Setting the share of Ge replaced by Sn so that SiGe3 (P-4m2) has the required density

Task: determine the share of Ge replaced by Sn for which the density of SiGe3 (P-4m2) equals 5.201 g/cm³ to within 0.020 g/cm³, using PBEsol calculations in VASP. The runs are restricted to 0, 33.3, 50, 83.3 and 100 %, and no other settings are available.

Run 1 at 0 %: 4.645 g/cm³. Since the first run was already at an end of the range and came out too low, all remaining settings lie on one side. 33.3 % is next and gives 4.913 g/cm³. A straight line through the two latest results meets the target near 69 %, so the next run is at 83.3 %: 5.143 g/cm³. A linear estimate from the last two runs puts the target near 96 %. We take the closest setting, 100 %, and obtain 5.196 g/cm³. That is close enough to the target, so we stop here.